**Mean nearest-neighbour distance of MnB (Pnma) as a function of biaxial strain in the (001) plane**

To locate the biaxial strain in the (001) plane that brings the mean nearest-neighbour distance of MnB (Pnma) to 1.978 Å (tolerance 0.001 Å), we carried out a series of PBEsol calculations with VASP. Calculations are available only at the following settings: 0, +1.5, +3 and +4.5 %.

The first setting, +3 %, gives a value of 1.984 Å. It is known that stretching a crystal usually moves its atoms apart. As the value so far was too high, the search moved to 0 %, where the result was 1.969 Å.

A straight line through the last two runs reaches the target at about +1.8 %. The nearest available setting, +1.5 %, gives 1.978 Å. With the target of 1.978 Å reproduced within the tolerance, the search is complete.